## Target density of Li2TiO3 (C2/c): scan over biaxial strain in the (001) plane

The aim was to find the biaxial strain in the (001) plane at which the density of Li2TiO3 (C2/c) reached 3.391 g/cm³, within 0.006 g/cm³. This was answered with CHGNet 0.3.0 calculations in the chgnet package. Runs were possible only at the following settings: -2.4, -1.6, -0.8 and 0 %.

At -1.6 %, the first run gave 3.475 g/cm³. The value so far was too high. Since stretching a crystal usually lowers its density, the next run used -0.8 %, which gave 3.434 g/cm³. A straight line through the last two runs reached the target at about +0.04 %. The nearest setting available, 0 %, gave 3.393 g/cm³. The value lay within the tolerance, which ended the search.